### Adjusting the biaxial strain in the (0001) plane to give CdPbI4 (P3m1) a chosen mean nearest-neighbour distance

For CdPbI4 (P3m1), the task is to find the biaxial strain in the (0001) plane at which the mean nearest-neighbour distance comes to 3.071 Å, give or take 0.001 Å. The runs were done with LDA in CP2K. Since the calculations can only be done at 0, +1.2, +2.4 and +3.6 %, the question really comes down to which of these settings gets closest.

The first run, at +3.6 %, gives 3.099 Å.

The current result is too high, and stretching a crystal usually moves its atoms apart. Putting those two together, the next setting to try was +1.2 %. It gave 3.080 Å.

If the value changed linearly, the target would be reached near +0.1 %. So the next run is at 0 %, the nearest setting available, giving 3.071 Å.

This result is within the tolerance, which ends the search.

So you can follow the steps, I have put all the runs in a table in the order they were made.

| strain (%) | mean nearest-neighbour distance (Å) |
|---|---|
| 3.6 | 3.099 |
| 1.2 | 3.080 |
| 0 | 3.071 |